Picking out a crystal of wanted band gap from crystals that contain magnesium

Which of 12 crystals that contain magnesium has a band gap of 2.0 eV, within 0.2 eV? We calculate the band gap one candidate at a time with rSCAN in Quantum ESPRESSO. Structural relaxation was done separately, with PBE.

Below, every candidate appears with its known mean atomic mass.

| candidate | mean atomic mass (u) |
|---|---|
| Ba3Mg2ZnB3O9F3 (R3) | 36.16 |
| MgO (zinc blende) | 20.15 |
| MgO (rock salt) | 20.15 |
| Ba3MgZn2B3O9F3 (R3) | 38.12 |
| SrCa2MgSi2 (Pmc2_1) | 41.38 |
| CaMgF4 (P4/mmm) | 23.40 |
| MgSiO3 (R32) | 20.08 |
| BaMgBO3F (P-6) | 34.21 |
| MgZn3O4 (P3m1) | 35.56 |
| MgZnO2 (R-3m) | 30.42 |
| MgZn5O6 (P-3m1) | 37.27 |
| MgCo2O3 (Imm2) | 31.69 |

Earlier results for crystals that contain magnesium show that those with a higher mean atomic mass mostly have a smaller band gap. This guides the choice of candidates. Starting from BaMgBO3F, the calculated band gap is 4.6 eV. With the result too high, we turn to SrCa2MgSi2, which has a higher mean atomic mass (41.38 u). Result: 0.4 eV. The linear estimate from the last two results is a mean atomic mass of about 38.65 u. Ba3MgZn2B3O9F3, with 38.12 u, is nearest among those left and gives 4.2 eV. After three runs, no untried candidate has a mean atomic mass between 38.12 u and 41.38 u, which is the range where the results and the search rule place the wanted crystal. Closest was SrCa2MgSi2, with 0.4 eV.